Finding the biaxial strain in the (111) plane at which MgTe2 (Pa-3) reaches a target band gap

We sought the biaxial strain in the (111) plane at which the band gap of MgTe2 (Pa-3) reaches 1.429 eV, within 0.006 eV, using r2SCAN calculations in VASP. Within this study, runs can be made at -1.5, 0, +1.5 and +3 % and at no other setting.

At 0 %, the initial calculation yields 1.384 eV.

The value falls short of the target, and with a single run the direction is unknown. At +1.5 %, a second calculation gives 1.428 eV.

The result agrees with the target of 1.429 eV within the tolerance, so the search stopped here.